**The biaxial strain in the (001) plane needed for a chosen mean nearest-neighbour distance in SiGeSnPb (Pmm2)**

Target: a mean nearest-neighbour distance of 2.6735 Å for SiGeSnPb (Pmm2), with a tolerance of 0.0020 Å. We vary the biaxial strain in the (001) plane and calculate each case with PET-OMAD-S in UPET 0.3.1. Only -3, -1.5, 0, +1.5 and +3 % are possible settings for a run here.

At 0 % the result is 2.6497 Å. So far the result is too low. The physics helps here: stretching a crystal usually moves its atoms apart. Following that, we run +1.5 % and obtain 2.6614 Å.

The linear estimate from the last two runs is about +3.1 %. The nearest setting we can use is +3 %: 2.6732 Å. That lands within the tolerance around the target 2.6735 Å, and we stop.